We seek the pressure at which the lattice parameter c of ScH4NF4 (I4/mcm) comes to 13.1730 Å, within 0.0300 Å. Each run is a calculation with PBE+D3(BJ) in VASP. The settings open to calculation are 0, 2, 4 and 6 GPa.

The search starts at 4 GPa, where the value is 12.9857 Å.

The current value is too low. Since pressure usually shortens the lattice parameters, the setting should move accordingly. The next run uses 2 GPa. Its value is 13.1780 Å.

With this result the target is met within the tolerance. In total the search took two runs.